## The pressure at which B (R-3m) reaches a target lattice parameter a

The aim here is to find the pressure that gives B (R-3m) a lattice parameter a of 4.77 Å within 0.01 Å. All calculations were done with PET-MAD-S 1.6 in UPET. Only 0, 2.5, 5, 7.5 and 10 GPa can be used as settings.

The first run, at 0 GPa, gives 4.85 Å.

The value so far is too high. Since pressure usually shortens the lattice parameters, I moved to 5 GPa, which gave 4.81 Å.

Drawing a straight line through the two most recent results puts the target at roughly 10.0 GPa. The nearest setting I can use is 10 GPa. It gives 4.77 Å.

This is within the tolerance of the target, so I stopped the search here.

All runs discussed above are listed in the table that follows, from first to last.

<table>
<tr><th>pressure (GPa)</th><th>a (Å)</th></tr>
<tr><td>0</td><td>4.85</td></tr>
<tr><td>5</td><td>4.81</td></tr>
<tr><td>10</td><td>4.77</td></tr>
</table>